The question: at which strain along [110] under uniaxial stress does the minimum direct gap of GaP (zinc blende) reach 1.75 eV, within 0.03 eV? We answer it with PBEsol calculations in VASP. The setting is limited to a fixed set. It can take 0, +1.5, +3 and +4.5 %, and nothing in between.

At 0 %, the first run gives 1.82 eV. The first run used the setting at one end of the range, and its value came out too high. Only settings on one side remain, so +3 % is next. It gives 1.56 eV. The linear estimate from the last two runs is about +0.8 %. We take +1.5 %, the closest available setting. The result is 1.69 eV. The neighbours 0 % and +1.5 % enclose the target of 1.75 eV. Still, neither result is within the tolerance. The best available setting is +1.5 %, with 1.69 eV. A linear estimate places the target at roughly +0.8 %.